# Strain along [010] under uniaxial stress as a route to a target volume per atom in Ti3VO6 (Pm)

Which strain along [010] under uniaxial stress gives Ti3VO6 (Pm) a volume per atom of 10.53 Å³, within 0.01 Å³, is determined here by calculations with PBEsol in VASP. Runs could be performed at -2, -1, 0, +1 and +2 % and at no other settings.

Starting at -2 %, the value obtained is 10.33 Å³. Here the value was too low, and stretching a crystal usually gives it more volume. The next setting chosen on that basis was -1 %, giving 10.37 Å³. On a straight line through the two latest results, the target falls at about +3.0 %, and the run at +2 %, the nearest available setting, gives 10.53 Å³. Since this is within the tolerance of the target value, the search was complete after three runs.